## Searching films that contain hafnium for a chosen ionisation energy

We search 10 films that contain hafnium for one with an ionisation energy of 3.809 eV, within 0.100 eV. One candidate at a time is calculated with PBEsol in Quantum ESPRESSO 7.5. From earlier calculations, the band gap of every candidate is already known:

| candidate | crystal structure | film | band gap (eV) |
|---|---|---|---|
| Y2HfSiO7(010) | Cm | 13.8 Å | 3.914 |
| HfGeO4(010) | P2_1/m | 5.8 Å | 4.400 |
| ZrHfO4(010) | – | 10 Å, O at the surface | 3.439 |
| Y2HfGeO7(010) | Cm | 9.3 Å | 3.693 |
| Zr2HfS6(0001) | P-3m1 | 8.7 Å | 0.394 |
| BaHfS3(11-20) | P3m1 | 6.7 Å | 2.011 |
| Sr2HfTiO6(100) | I4/m | 5.6 Å | 3.620 |
| SrHfO3(100) | I4/mcm | 8.6 Å | 3.720 |
| HfTa2O6(11-20) | P-3m1 | 5.4 Å | 0.177 |
| HfSiC2(11-20) | R3m | 8.2 Å | 0.747 |

Among films that contain hafnium, a larger band gap mostly goes with a higher ionisation energy, as earlier results show. We use this to choose among the candidates. We start with Y2HfSiO7(010), which gives 5.633 eV. This is too high, so the next candidate should have a smaller band gap. We take BaHfS3(11-20), whose band gap is 2.011 eV. It gives 5.443 eV. Too high. Following the rule of thumb, we pick HfTa2O6(11-20), with a smaller band gap of 0.177 eV. The result is 3.229 eV. Linear estimate: a band gap of about 0.657 eV. Nearest candidate left: HfSiC2(11-20), with 0.747 eV. Result: 3.840 eV. This crystal meets the target of 3.809 eV within the tolerance. The search ends here, after four runs.